This brief records a search for the pressure that brings the density of Pt3TeSe4S (Cm) to 9.727 g/cm³, to within 0.030 g/cm³, using rev-vdW-DF2 as implemented in VASP 6.6.1. Only the settings 0, 1, 2 and 3 GPa are accessible to the calculations.

The search begins at 0 GPa, which gives 9.188 g/cm³.
At this stage the result is too low. It is known that pressure raises the density. The search therefore moves to 2 GPa, where the value is 9.574 g/cm³.
On a linear estimate from the last two runs, about 2.8 GPa is required. The run at 3 GPa, closest to this, gives 9.722 g/cm³.
The value is sufficiently close to the target of 9.727 g/cm³, and the search is complete after three runs.